The work function is calculated with PBEsol in the unnamed plane-wave code for one candidate at a time, until one of 12 films that contain tellurium gives 4.554 eV within 0.030 eV.

From previous calculations, the mean nearest-neighbour distance is available for each candidate. These values are given below.

```
candidate       crystal structure                     film  mean nearest-neighbour distance (Å)
Nb2Te3(100)                  C2/m                   12.4 Å                               2.7638
Cr2Te3(11-20)                 R-3                   10.2 Å                               2.6317
Pt2TeSe2S(010)                 Cm                    7.6 Å                               2.4105
InPb4Te5(110)              I4/mmm                    6.4 Å                               2.9944
Mn3Te2Se4(001)                  –   9 Å, Te at the surface                               2.4554
PdTe2(11-20)            CdI2 type                   10.1 Å                               2.6228
Ge2TeS(10-10)                   –    7 Å, S at the surface                               2.6713
In4Te3(10-11)                R-3m                   11.1 Å                               2.9847
CrTe(11-20)             NiAs type                   10.1 Å                               2.6877
Co3TeSe3(001)                   –  11 Å, Te at the surface                               2.3034
BaMo3Te3(0001)             P6_3/m                    9.1 Å                               2.7752
In2Te(110)                      –  12 Å, In at the surface                               2.9596
```

In choosing among the candidates, use is made of the observation that, for films that contain tellurium, a larger mean nearest-neighbour distance mostly goes with a smaller work function.

In4Te3(10-11) is calculated first, giving 4.229 eV. The result is too low. BaMo3Te3(0001), whose mean nearest-neighbour distance is smaller at 2.7752 Å, follows and gives 3.467 eV. Contrary to the rule of thumb, BaMo3Te3(0001) lies further from the target, which shows that the mean nearest-neighbour distance alone does not decide. The search goes on. Since the value is too low, Co3TeSe3(001) is calculated next for its smaller mean nearest-neighbour distance of 2.3034 Å. The result is 4.642 eV. From a straight line through the two latest results, a mean nearest-neighbour distance of about 2.3387 Å is expected. Of the remaining crystals, Pt2TeSe2S(010) (2.4105 Å) is nearest, giving 5.064 eV. Pt2TeSe2S(010) does not follow the rule of thumb, as its result moved away from the target. The mean nearest-neighbour distance thus does not account for everything, and the search is continued. Since the value is too high, Ge2TeS(10-10) is calculated next for its larger mean nearest-neighbour distance of 2.6713 Å. The result is 4.820 eV. Too high. A larger mean nearest-neighbour distance is chosen next, that of Nb2Te3(100) (2.7638 Å), which yields 4.568 eV. This matches 4.554 eV within the tolerance, so the search is concluded with this crystal.